### Selecting from sheets that contain zirconium by in-plane Young's modulus

Target: an in-plane Young's modulus of 65.54 N/m, within 0.90 N/m. Candidates: 11 sheets that contain zirconium. Method: SevenNet-l3i5 in SevenNet, one candidate per run. For each candidate, the mean nearest-neighbour distance is known from earlier calculations. The values are as follows.

| candidate | mean nearest-neighbour distance (Å) |
|---|---|
| ZrHfBr2N2 | 2.4006 |
| ZrS2 | 2.5812 |
| Zr3SnS8 | 2.5849 |
| ZrTe2 | 2.9250 |
| ZrTeSe | 2.7827 |
| ZrHf2Se6 | 2.6917 |
| ZrHf2SeS5 | 2.5673 |
| ZrHf2S6 | 2.5555 |
| ZrHf2Se4S2 | 2.6132 |
| ZrHf2Se3S3 | 2.5954 |
| ZrSe2 | 2.7157 |

The choice follows a trend from earlier results for sheets that contain zirconium: where the mean nearest-neighbour distance is larger, the in-plane Young's modulus is mostly lower.

A first calculation, for ZrHf2Se3S3, gives 56.86 N/m. Since this is too low, a crystal with a smaller mean nearest-neighbour distance is taken next: ZrHf2S6, with a mean nearest-neighbour distance of 2.5555 Å, which gives 66.03 N/m. This is the crystal sought. In total, two runs were made.